In this part I wanted to find out which of 14 crystals that contain scandium has an effective electron mass of 0.65 mₑ, within 0.03 mₑ. I calculated the effective electron mass for one candidate at a time with LDA in CP2K. The crystal structures used here had already been relaxed with r2SCAN.

From earlier calculations, I already knew the band gap of each candidate. These values are listed here:

| candidate | structure | band gap (eV) |
|---|---|---|
| Sc3Al2N5 | C2/m | 0.36 |
| ScAl5N6 | P3m1 | 2.92 |
| Mg3Sc2Al3InO12 | Cm | 3.56 |
| Sc5GaN6 | P-6m2 | 0.91 |
| Sc2CdO4 | spinel | 2.69 |
| ScIn5N6 | P31m | 0.66 |
| Sc5AlN6 | R32 | 0.55 |
| ScIn2N3 | P3m1 | 0.68 |
| Sc3Al3Ga2N8 | Cm | 1.41 |
| LaScAl2O6 | P4/mmm | 1.89 |
| ScAl2B5P8 | Cm | 0.36 |
| Mg3ScAl3In2O12 | Cm | 2.94 |
| YSc4InN6 | Cm | 0.47 |
| ScOF | P2_1/c | 4.41 |

For crystals that contain scandium, earlier results suggest that the effective electron mass is mostly larger when the band gap is larger. I used this rule to pick candidates.

I began the search with ScIn2N3 and obtained 0.14 mₑ. This was too low, so I chose a crystal with a larger band gap next: LaScAl2O6, whose band gap is 1.89 eV. It gave 0.64 mₑ. This crystal is the one I was looking for, so the search ended there.